### Status of the search among crystals of three elements for a wanted density

My aim is a crystal among 9 crystals of three elements with a density of 10.3 g/cm³, give or take 0.1 g/cm³. I run PBEsol calculations in GPAW for one candidate after another.

The candidates are listed below with their known values of mean atomic mass.

```json
[
  {"candidate": "Si6GeC5 (Pmm2)", "mean atomic mass (u)": 25.10},
  {"candidate": "CdPbSe2 (P4/mmm)", "mean atomic mass (u)": 119.39},
  {"candidate": "HfSn3O8 (Cm)", "mean atomic mass (u)": 55.22},
  {"candidate": "TlAuAs2 (P4/mmm)", "mean atomic mass (u)": 137.80},
  {"candidate": "Y2SeO2 (I4/mmm)", "mean atomic mass (u)": 57.76},
  {"candidate": "BeCd2Se3 (P3m1)", "mean atomic mass (u)": 78.46},
  {"candidate": "PbSO3 (P2_1/m)", "mean atomic mass (u)": 57.45},
  {"candidate": "V2CrFe (P4/mmm)", "mean atomic mass (u)": 52.43},
  {"candidate": "ZnGeO3 (R-3c)", "mean atomic mass (u)": 37.20}
]
```

To choose the next candidate, I relied on earlier results for crystals of three elements: in these, a higher mean atomic mass mostly comes with a higher density.

1. I started with HfSn3O8. Its density comes out as 6.5 g/cm³.
2. The value is too low. So the next pick is TlAuAs2, whose mean atomic mass is higher, at 137.80 u. It gives 10.3 g/cm³.

With this result, I have found the crystal I was looking for, after two runs.